This search looks for a band gap of 0.990 eV, within 0.050 eV, among 8 crystals that contain bismuth, calculating one candidate at a time with LDA in VASP 6.6.1. Earlier calculations provide these formation energies for the candidates:

| candidate | structure | formation energy (eV/atom) |
|---|---|---|
| ZnGaNiBi | P3m1 | -0.0688 |
| NbPb2BiO6 | Pmm2 | -1.9329 |
| TaNbBi2 | Imm2 | 0.3530 |
| Hf3Ru3BiAsP | P-6 | -0.6736 |
| InBiO4 | Cmcm | -1.2390 |
| AgBiTe2 | R3m | 0.0748 |
| Ba2TaBiO6 | Fm-3m | -2.9035 |
| CdBi2 | I4/mmm | 0.1332 |

For crystals that contain bismuth, earlier results show formation energy and band gap mostly moving in opposite directions. A higher formation energy therefore points to a smaller band gap.

Candidate one is Ba2TaBiO6, at 2.386 eV. Too high, so the search moves to a higher formation energy and takes InBiO4 (-1.2390 eV/atom), which yields 0.000 eV. Drawing a straight line through the two latest points gives a formation energy near -1.9296 eV/atom, so NbPb2BiO6 (-1.9329 eV/atom) is next. It gives 1.244 eV. The search closes here. From the results and the rule used to pick candidates, the wanted formation energy lies between -1.9329 eV/atom and -1.2390 eV/atom, and none of the untried crystals has a value in that range. Closest so far: NbPb2BiO6, with 1.244 eV.